# Finding the biaxial strain in the (0001) plane at which MgZnO2 (R-3m) reaches a target minimum direct gap

The goal is a minimum direct gap of 2.745 eV for MgZnO2 (R-3m), within 0.010 eV, by adjusting the biaxial strain in the (0001) plane. The runs below were done with PBEsol in VASP 6.6.1. Runs can be set up at -1, 0, +1 and +2 %, but not at any setting other than these.

The first calculation is at +1 % and yields 2.813 eV. Since the result is too high and a single run cannot tell the direction, I checked +2 % as well. The result there is 2.741 eV. This result is close enough to 2.745 eV, and the search ends after two runs. Exactly 2.745 eV would lie at about +1.94 %, judging by interpolation between the runs.